Matching a desired effective electron mass across crystals that contain selenium

We sought which of 14 crystals that contain selenium has an effective electron mass of 0.737 mₑ, within 0.020 mₑ, calculating the effective electron mass one candidate at a time with r2SCAN+D3(BJ) in GPAW. The minimum direct gap of each candidate is known from earlier calculations and is listed in the following table.

<table>
<tr><th>candidate</th><th>structure</th><th>minimum direct gap (eV)</th></tr>
<tr><td>WMoTeSe3</td><td>C2/m</td><td>1.23</td></tr>
<tr><td>As4TeSeS4</td><td>Imm2</td><td>1.85</td></tr>
<tr><td>Bi2Se3</td><td>R-3m</td><td>0.59</td></tr>
<tr><td>HfSe2</td><td>CdI2 type</td><td>1.76</td></tr>
<tr><td>Ga2SeS</td><td>R3m</td><td>1.75</td></tr>
<tr><td>Mo4Te2SeS5</td><td>Cm</td><td>1.07</td></tr>
<tr><td>SeO2</td><td>Aea2</td><td>2.31</td></tr>
<tr><td>ZrPtSe2S2</td><td>Pm</td><td>0.90</td></tr>
<tr><td>In2SeS</td><td>R3m</td><td>1.00</td></tr>
<tr><td>In4Se3S</td><td>Cm</td><td>0.92</td></tr>
<tr><td>Zr2Sn2SeS7</td><td>P3m1</td><td>1.39</td></tr>
<tr><td>Ga4TeSe2S</td><td>P3m1</td><td>0.88</td></tr>
<tr><td>GaIn3Se3S</td><td>Cm</td><td>0.94</td></tr>
<tr><td>WMoSe2S2</td><td>P-3m1</td><td>1.37</td></tr>
</table>

Among crystals that contain selenium, a larger minimum direct gap has mostly gone with a larger effective electron mass in earlier results, and the choice of candidates is guided by this.

For the first candidate, GaIn3Se3S, the calculation gives 0.154 mₑ.

With the result below the target, we turned to Ga2SeS, whose minimum direct gap of 1.75 eV is larger, and found 0.402 mₑ.

Being too low, this led us to a candidate with a larger minimum direct gap, namely As4TeSeS4 (1.85 eV), for which the calculation gives 0.731 mₑ.

The search therefore ends with this crystal, which is the one that was sought.